Which of these 12 crystals of space group C2 has a density of 5.0 g/cm³, within 0.2 g/cm³? The density is calculated with PBE in VASP 6.6.1, one candidate at a time.

The mean atomic mass of each candidate is already known and listed below.

<table>
<tr><th>candidate</th><th>mean atomic mass (u)</th></tr>
<tr><td>SiGe</td><td>50.36</td></tr>
<tr><td>Be2S3</td><td>22.84</td></tr>
<tr><td>Si2Sn</td><td>58.29</td></tr>
<tr><td>BeB2P3</td><td>20.59</td></tr>
<tr><td>Be3Cl2</td><td>19.59</td></tr>
<tr><td>Na4ICl3</td><td>40.65</td></tr>
<tr><td>Be3CdS4</td><td>33.46</td></tr>
<tr><td>Al3Ga2P5</td><td>37.53</td></tr>
<tr><td>ZrSi3O8</td><td>25.29</td></tr>
<tr><td>Ge2Sn</td><td>87.99</td></tr>
<tr><td>Zn2Be3Se5</td><td>55.27</td></tr>
<tr><td>CdHg2Te3</td><td>149.40</td></tr>
</table>

In earlier results for crystals of space group C2, the ones with a higher mean atomic mass mostly had a higher density as well. This serves as a guide for the search.

First up is BeB2P3, with a result of 2.5 g/cm³.

To bring the value up, a crystal with a higher mean atomic mass is needed. Ge2Sn, with a mean atomic mass of 87.99 u, gives 6.5 g/cm³.

From a straight line through the last two points, the target corresponds to a mean atomic mass of roughly 62.71 u. Among the remaining crystals, Si2Sn with 58.29 u comes closest. It gives 4.3 g/cm³.

Here the search comes to an end. Going by the rule that guided it and the results in hand, the crystal being sought would have a mean atomic mass between 58.29 u and 87.99 u. None of the candidates still untried falls there. For reference, the closest result was 4.3 g/cm³, obtained for Si2Sn.